Matching a target effective electron mass within a set of crystals of space group Cm

Among 12 crystals of space group Cm, one with an effective electron mass of 0.20 mₑ ± 0.01 mₑ is sought. Each candidate is calculated in turn, using PBEsol+D3(BJ) in SIESTA 5.4.2. The band gap of each candidate is known from earlier calculations:

| candidate | band gap (eV) |
|---|---|
| Al2SeS | 1.03 |
| In2SiGeO7 | 2.32 |
| Al2InN3 | 1.77 |
| Cd4TeSeS2 | 0.56 |
| Al3GaIn2N6 | 1.59 |
| AlGa6Sb2As5 | 0.34 |
| Ga2InN3 | 0.88 |
| Ga3InO6 | 1.69 |
| AlGaInN3 | 1.41 |
| LuAlGa2O6 | 2.73 |
| Cd4Te2SeS | 0.58 |
| Zn6Cd2SeS7 | 1.69 |

Among crystals of space group Cm, a larger band gap mostly goes with a larger effective electron mass, according to earlier results. The search uses this.

The first candidate is Cd4TeSeS2, with an effective electron mass of 0.09 mₑ. The value is too low. AlGaInN3, with a larger band gap of 1.41 eV, comes next and gives 0.17 mₑ. That is too low. Next comes a crystal with a larger band gap: Al3GaIn2N6, at 1.59 eV. It gives 0.19 mₑ. This crystal satisfies the search for 0.20 mₑ. Total: three runs.